In this example we had 14 point defects in crystals that contain lithium and wanted to find one with a substitution energy of 4.05 eV, within 0.30 eV. We calculated the substitution energy with r2SCAN in the unnamed code, one candidate at a time.

Earlier calculations had given us the change in volume per atom for each candidate. The table below lists them.

| candidate | crystal structure | defect | change in volume (%) |
|---|---|---|---|
| NaLi4F5 | I4/mmm | Cd-doped, cell of 50 atoms | 6.08 |
| Li7TaO6 | R3 | Zn-doped, cell of 28 atoms | 4.48 |
| Li3N | P6/mmm | C-doped, cell of 32 atoms | 2.72 |
| Li5Al4 | C2/m | Pb-doped, cell of 72 atoms | 0.90 |
| LiLa2FeO6 | R-3 | F-doped, cell of 40 atoms | 0.20 |
| Li2NbBiO6 | R3 | Pb-doped, cell of 70 atoms | 2.47 |
| Li2TiF6 | P4_2/mnm | Bi-doped, cell of 36 atoms | 4.44 |
| Li4Co3OF8 | Cm | Mn-doped, cell of 48 atoms | 0.02 |
| LiNbO2 | P6_3/mmc | F-doped, cell of 32 atoms | 0.92 |
| LiFeP | P4/nmm | Cu-doped, cell of 24 atoms | 0.23 |
| NaLiNb2O6 | R3 | H-doped, cell of 40 atoms | -0.22 |
| Li2Mg | Cmcm | Pb-doped, cell of 36 atoms | -0.94 |
| LiNb3O8 | Cmcm | Pb-doped, cell of 48 atoms | -3.38 |
| LiScS2 | R-3m | O-doped, cell of 52 atoms | -0.74 |

Among point defects in crystals that contain lithium, a larger change in volume per atom had mostly gone together with a higher substitution energy in earlier results. This pattern helped us decide which candidate to try.

1. The search started with Cd-doped NaLi4F5. The calculation gave 5.74 eV.
2. Too high. We moved to a crystal with a smaller change in volume per atom and chose Zn-doped Li7TaO6, at 4.48 %. Its result was 3.99 eV.

That was close enough, and we had found the crystal we were after.